Which of the crystals that contain iron comes closest to the wanted mean nearest-neighbour distance

This search runs through 16 crystals that contain iron to find a mean nearest-neighbour distance of 1.936 Å, allowing 0.030 Å. Calculations with LDA in SIESTA are done for one crystal at a time. The candidates and their known mean atomic masses are listed here.

| candidate | structure | mean atomic mass (u) |
|---|---|---|
| Sc3FeC4 | Immm | 29.84 |
| Sc3Fe2Si3 | Cmcm | 41.35 |
| YFe5 | P6/mmm | 61.36 |
| FeTe2 | Pnnm | 103.68 |
| FePt3 | Cu3Au type | 160.27 |
| VAlFe2 | Heusler | 47.40 |
| FeCo | CsCl type | 57.39 |
| FeNiPd | Imm2 | 73.65 |
| Fe2Ni3Au3 | Pmmm | 109.83 |
| MnFe3 | P-6m2 | 55.62 |
| SrFeCO2 | P4/mmm | 37.49 |
| Fe2Ni3Pt3 | Pmmm | 109.13 |
| SrFe2As2 | I4/mmm | 69.83 |
| FeCoNi2B4 | Pm | 34.43 |
| FeAu | R-3m | 126.41 |
| Fe7W | Im-3m | 71.84 |

In earlier results for crystals that contain iron, the mean atomic mass and the mean nearest-neighbour distance mostly rise together: a higher mean atomic mass comes with a larger mean nearest-neighbour distance. The search uses this. The first candidate is FeNiPd. Its mean nearest-neighbour distance comes out as 2.497 Å. The value lies above the target. Next comes Sc3FeC4, which has a lower mean atomic mass, namely 29.84 u, and gives 1.855 Å. A linear estimate places the target at a mean atomic mass of about 35.37 u. Among those not yet calculated, FeCoNi2B4 comes closest with 34.43 u. It yields 1.932 Å. The target was 1.936 Å. This crystal meets it within the tolerance, so the search stops here.